### Search among crystals that contain indium for a specified band gap

Among 10 crystals that contain indium, one is sought whose band gap equals 0.8 eV to within 0.1 eV. Calculations with SCAN in GPAW are made for a single candidate at a time. The crystal structures were relaxed beforehand with PBEsol, a different method from the one used for the values here.

The search is guided by the mean atomic mass, which is already known for all candidates:

| candidate | structure | mean atomic mass (u) |
|---|---|---|
| AlGaIn2As4 | P3m1 | 78.3 |
| GaInAs2 | P3m1 | 83.6 |
| In2AsP | Pmn2_1 | 83.9 |
| GaInN2 | P3m1 | 53.1 |
| ScInN2 | Pm | 46.9 |
| InBSbAs | Pmm2 | 80.6 |
| GaInP2 | P3m1 | 61.6 |
| GaIn2As2P | Cm | 80.0 |
| Ga3InB2P6 | P3m1 | 44.3 |
| Sc2GaInO6 | Cm | 37.0 |

The choice is guided by earlier results for crystals that contain indium, in which a higher mean atomic mass usually accompanies a smaller band gap.

First to be calculated is GaInAs2, with a band gap of 0.0 eV. This is too low, so a crystal with a lower mean atomic mass comes next: AlGaIn2As4, whose mean atomic mass is 78.3 u. It gives 0.3 eV. With the value below the target, a candidate with a lower mean atomic mass is needed, and GaInP2 (61.6 u) gives 1.0 eV. No crystal meeting the requirement was identified. The results gathered so far, together with the selection rule, indicate a mean atomic mass in the range 61.6 u to 78.3 u. There is no untried candidate in that range. Of the crystals examined, GaInP2 came nearest, at 1.0 eV.